We searched for the strain along [111] under uniaxial stress that brought the mean nearest-neighbour distance of SrTiO3 (cubic perovskite) to 2.1162 Å, to within 0.0010 Å, using PBEsol calculations in GPAW 26.7.0. Only a fixed set of settings was available for the simulations: -3, -1.5, 0, +1.5 and +3 %.

The initial run was made at -3 % and gave 2.0946 Å.
With the current value too low, the search drew on a basic fact: stretching a crystal usually moves its atoms apart. Following it, the next run was made at -1.5 % and gave 2.1029 Å.
The last two runs, joined by a straight line, pointed to roughly +0.9 %. At +1.5 %, the closest setting on offer, the result was 2.1136 Å.
The change was in the right direction but too small, so +3 % was tried next and gave 2.1160 Å.
The value was within the tolerance of the target, which ended the search after four runs.